We seek the strain along [001] under uniaxial stress at which WMo (Cmmm) has a maximum zone-centre phonon frequency without LO shift of 258.6 cm⁻¹, within 0.9 cm⁻¹. The answer comes from AM05 calculations in SIESTA 5.4.2. The calculations can be done at -1.6, -0.8, 0, +0.8 and +1.6 % only.

A first run at 0 % gives 255.5 cm⁻¹.
This value is too low. With only one run, the direction is open. A second run at -0.8 % gives 258.9 cm⁻¹.
The result lies within the tolerance. No further runs are needed.
Between the runs, the value should equal 258.6 cm⁻¹ at about -0.729 %.